**Finding the biaxial strain in the (100) plane that gives B3P2N (Imm2) the wanted band gap**

I need the biaxial strain in the (100) plane at which B3P2N (Imm2) has a band gap of 0.421 eV, with a tolerance of 0.007 eV. To find it I ran PBEsol calculations in ABINIT at several settings. Only the following settings can be run: 0, +1, +2 and +3 %.

At 0 % the result is 0.566 eV. The first run was at the end of the setting range, and its value was too high. With only one direction left, I moved to +2 %, which gave 0.496 eV. Since the change went the right way but fell short, the next setting is +3 %, further along. Result: 0.419 eV. This value is acceptable, and I stopped the search.